Calculations with LDA in VASP 6.6.1 determine the biaxial strain in the (0001) plane at which the in-plane stress of GaSe (R3m) comes to 1.663 GPa, within 0.200 GPa. Runs are available only at -2, -1, +1 and +2 %.

A first calculation at −1 % yields −1.281 GPa. It is known that more stretching needs more tensile stress. The value so far being too low, +1 % was chosen next and gave 1.153 GPa. Continuing in the same direction, the next run at +2 % gives 2.208 GPa. The search ends without a match. The target of 1.663 GPa lies between the results for +1 % and +2 %, which are adjacent settings. Neither is within the tolerance. The nearer one is +1 %, with 1.153 GPa, and linear interpolation puts the target at about +1.5 %.